For AgSbTe2 (P4/mmm), which share of Te replaced by Se gives a lattice parameter a of 4.1708 Å, to within 0.0050 Å? Calculations with PBEsol, run in VASP 6.6.1, will tell us. Calculations are possible at 0, 25, 50, 75 and 100 %, but not at any setting in between.

We start at 100 %, which gives 4.0304 Å. At the extreme setting the value is too low. With no setting further out to try, the search has to continue on the opposite side, and 50 % is the next candidate. Its result is 4.1596 Å. The direction was right but the step too short, so we continue to 25 %, which gives 4.1725 Å. This is within the tolerance, so the search stops here. An interpolation between the runs suggests that the value would be exactly 4.1708 Å at roughly 28.3 %.

The table below lists every run described above, in the order in which they were carried out.

```
share replaced (%),a (Å)
100,4.0304
50,4.1596
25,4.1725
```